At which biaxial strain in the (001) plane does the Fermi velocity of TiAl (P4/mmm) reach 3.75 ×10⁵ m/s, within 0.01 ×10⁵ m/s? PBEsol calculations in the unnamed code answer this. The answer is limited to the computed settings, which are -3, -1.5, 0, +1.5 and +3 %.

The search begins at +3 % with a result of 3.63 ×10⁵ m/s. A value below the target at the end of the range leaves only one direction open. The run with 0 % comes next and gives 3.68 ×10⁵ m/s. By linear estimate from the last two runs, the target lies near −4.2 %. The run at −3 %, the closest setting available, gives 3.75 ×10⁵ m/s. The result lies within the tolerance, and the search stops here.